This section determines, by MACE-MPA-0+D3(BJ) calculations in MACE, the pressure that brings the volume per atom of ZrSiC2 (R3m) to 12.90 Å³ within 0.03 Å³. The set of permitted settings is restricted to 0, 2.5, 5 and 7.5 GPa.

Starting at 0 GPa, the result is 13.10 Å³. It is known that pressure lowers the volume per atom. With the present value too high, the next run uses 5 GPa and gives 12.71 Å³. A straight line through the last two runs reaches the target at about 2.6 GPa. The nearest available setting is 2.5 GPa, which gives 12.90 Å³. The deviation from 12.90 Å³ is within the tolerance. The search is complete after three runs.